For SiC (wurtzite), I searched for the strain along [0001] under uniaxial stress that sets its density to 3.166 g/cm³, within 0.006 g/cm³, using PET-MAD-S 1.6 in UPET. Only the following settings could be computed: -2.4, -1.2, 0, +1.2 and +2.4 %.

I started at 0 % and got 3.210 g/cm³. So far the value was too high. It is well established that stretching a crystal usually lowers its density, so the next setting to try was +1.2 %, and it gave 3.179 g/cm³.

That step went the right way but not far enough, so I went further, to +2.4 %. It gives 3.148 g/cm³. The search finishes without a match. The target of 3.166 g/cm³ falls between the results for the neighbouring settings +1.2 % and +2.4 %, yet both miss it by more than the tolerance. I would pick +1.2 %, at 3.179 g/cm³, as the closest, and a straight line between the two results crosses the target at roughly +1.7 %.

I have gathered all of these runs in the table that follows, listed in the order I ran them.

```
strain (%)  density (g/cm³)
0                     3.210
1.2                   3.179
2.4                   3.148
```